**Share of Cd replaced by Hg required for a given lattice parameter c in CdSe (wurtzite)**

At which share of Cd replaced by Hg does the lattice parameter c of CdSe (wurtzite) reach 7.1001 Å, within 0.0040 Å? This is determined by calculations with r2SCAN in the unnamed code. The available settings are limited to 0, 25, 50, 75 and 100 %.

The search begins at 0 %, which gives 7.0780 Å. The first run was made at an end of the available range and gave a value that was too low, so only settings on one side remain. 50 % was run next and gave 7.1201 Å. The last two runs, joined by a straight line, put the target near 26 %. At 25 %, the nearest available setting, 7.0976 Å is obtained. This falls within the tolerance, so no further settings were tried.